## The density of H4C4NO (C2/c) as a function of pressure

Goal: a density of 1.722 g/cm³ for H4C4NO (C2/c), within 0.020 g/cm³, by choice of pressure. The runs are done with HSE06+D3(BJ) in the unnamed code. The calculations can be set up for the following settings and no others: 0, 1.5, 3 and 4.5 GPa.

We start at 1.5 GPa and obtain 1.618 g/cm³. It is known that pressure raises the density. The value so far is too low, so the next run uses 4.5 GPa, with a result of 1.792 g/cm³. The last two runs define a line that meets the target near 3.3 GPa. Running at 3 GPa, the nearest setting, gives 1.716 g/cm³. This falls within the tolerance. The search is complete after three runs.

Below, the runs described above are listed in the order they were made.

```
pressure (GPa)	density (g/cm³)
1.5	1.618
4.5	1.792
3	1.716
```